## Choosing from crystals of space group Pmm2 on the basis of band gap

Among 11 crystals of space group Pmm2, one is sought whose band gap lies within 0.09 eV of 1.06 eV. The band gap is obtained candidate by candidate from PBE0@PBE calculations in GPAW. Structural relaxation had been carried out earlier with rev-vdW-DF2. The candidates and their known mean atomic masses are listed here.

```
candidate  mean atomic mass (u)
GeSiC2                       31
Ge4Se3S                      70
WMo3Te8                     124
GaB3As2N2                    35
AlB3N4                       14
LaTaPb2O6                    83
In3B5N8                      32
Pb4TeSeS2                   137
Pb4Se3S                     137
TaPb2BiO6                    90
W3MoSe8                     107
```

In earlier results for crystals of space group Pmm2, those with a higher mean atomic mass have mostly shown a smaller band gap. The search makes use of this.

The first calculation, for WMo3Te8, yields 1.79 eV. The result exceeds the target. The next candidate is therefore Pb4TeSeS2, whose mean atomic mass is higher at 137 u, and it yields 1.10 eV. As the value meets the target of 1.06 eV within the tolerance, the search ends with this crystal.